Which of 11 crystals of space group I-4 has a minimum direct gap of 4.493 eV, within 0.200 eV? To answer this, the candidates are calculated one at a time with r2SCAN in GPAW. Earlier calculations give the volume per atom for every candidate. They are listed below.

| candidate | volume per atom (Å³) |
|---|---|
| NaLaZrHfO6 | 13.419 |
| ZnAlGaSe4 | 24.148 |
| Ga2CuAgSe4 | 23.420 |
| GeSnSe4 | 30.202 |
| MgCu2GeTe4 | 28.401 |
| Al2CuAgTe4 | 28.959 |
| InCuGeSe4 | 25.724 |
| CaAl2S4 | 23.154 |
| Al2CdS4 | 22.726 |
| In2CdS4 | 26.043 |
| Al2HgS4 | 22.873 |

Earlier results for crystals of space group I-4 show that those with a larger volume per atom mostly have a smaller minimum direct gap. This guides the choice.

Al2HgS4 is the first candidate. Its minimum direct gap is 2.647 eV.

This is too low. So the next candidate should have a smaller volume per atom. It is NaLaZrHfO6, with a volume per atom of 13.419 Å³. It gives 4.437 eV.

So this crystal meets the target of 4.493 eV. The search stops.